Setting the volume per atom of SnPb2Te2Se (P-3m1) by strain along [11-20] under uniaxial stress

Target: a volume per atom of 32.355 Å³, within 0.020 Å³, for SnPb2Te2Se (P-3m1). Setting varied: strain along [11-20] under uniaxial stress. Method: r2SCAN in VASP. No setting other than -1.2, 0, +1.2 and +2.4 % can be run.

At 0 %, the first run yields 32.191 Å³. The value so far is too low. Since stretching a crystal usually gives it more volume, the next run uses +2.4 %, which gives 32.492 Å³.

Drawing a straight line through the last two points puts the target near +1.3 %. At +1.2 %, the nearest available setting, the value is 32.341 Å³. This matches the target within the tolerance. The search ends here, after three runs.

The runs, in the order performed, are as follows.

| strain (%) | volume per atom (Å³) |
|---|---|
| 0 | 32.191 |
| 2.4 | 32.492 |
| 1.2 | 32.341 |